# Which pressure gives PtSi (Pnma) the mean nearest-neighbour distance I wanted

I searched for the pressure at which the mean nearest-neighbour distance of PtSi (Pnma) comes to 2.413 Å, with a tolerance of 0.001 Å, running r2SCAN in VASP. Keep in mind that I can only compute at 0, 4, 8 and 12 GPa.

I started at 0 GPa and got 2.419 Å.

The result so far is too high, and pressure usually brings the atoms closer together. That points to 4 GPa, and the run there gave 2.413 Å. That is within the tolerance, so I stopped there.